At what strain along [001] under uniaxial stress does Al2Cu (I4/mcm) reach a mean nearest-neighbour distance of 2.5184 Å, to within 0.0010 Å? To find out, we run r2SCAN calculations in the unnamed code at several settings. The settings available for a run are -1.2, 0, +1.2 and +2.4 %, and nothing in between.

Our first setting is 0 %, which gives 2.5018 Å. The current result is too low. It is known that stretching a crystal usually moves its atoms apart, so the search continues with +1.2 %. This gives 2.5112 Å. Drawing a straight line through the last two points puts the target near +2.1 %. We run at +2.4 %, the closest setting we can use, and get 2.5185 Å. That is close enough to 2.5184 Å, and the search ends after three runs.

For reference, here are all of the runs from this section in the order they were made.

```
strain (%)  mean nearest-neighbour distance (Å)
0                                        2.5018
1.2                                      2.5112
2.4                                      2.5185
```